## Choosing among crystals of space group P-4m2 to match a set shear modulus

This page records a search among 12 crystals of space group P-4m2 for a shear modulus of 11 GPa, with a tolerance of 2 GPa. Each candidate is calculated in turn with WC in SIESTA. The table below lists the mean nearest-neighbour distance for each candidate, taken from earlier calculations.

```json
[
  {"candidate": "MgHgS2", "mean nearest-neighbour distance (Å)": 2.491},
  {"candidate": "CuInS2", "mean nearest-neighbour distance (Å)": 2.348},
  {"candidate": "GaAlP2", "mean nearest-neighbour distance (Å)": 2.375},
  {"candidate": "Ga3CuP2Te2", "mean nearest-neighbour distance (Å)": 2.456},
  {"candidate": "HgCdSe2", "mean nearest-neighbour distance (Å)": 2.663},
  {"candidate": "GaInP2", "mean nearest-neighbour distance (Å)": 2.435},
  {"candidate": "LiAgSnSb2", "mean nearest-neighbour distance (Å)": 2.808},
  {"candidate": "MgCdO2", "mean nearest-neighbour distance (Å)": 2.051},
  {"candidate": "Ga3CuP2Se2", "mean nearest-neighbour distance (Å)": 2.383},
  {"candidate": "GaInN2", "mean nearest-neighbour distance (Å)": 2.029},
  {"candidate": "Si3Ge", "mean nearest-neighbour distance (Å)": 2.382},
  {"candidate": "In4Sb3P", "mean nearest-neighbour distance (Å)": 2.744}
]
```

The choice is guided by earlier results for crystals of space group P-4m2, in which candidates with a larger mean nearest-neighbour distance mostly have a lower shear modulus.

We start with CuInS2, which gives 26 GPa. This is above the target, so we move to a crystal with a larger mean nearest-neighbour distance, namely MgHgS2 (2.491 Å), which gives 15 GPa. Since the value is too high, a crystal with a larger mean nearest-neighbour distance comes next. That is HgCdSe2, at 2.663 Å, and it yields 12 GPa. This is the crystal we were looking for, so the search ends here.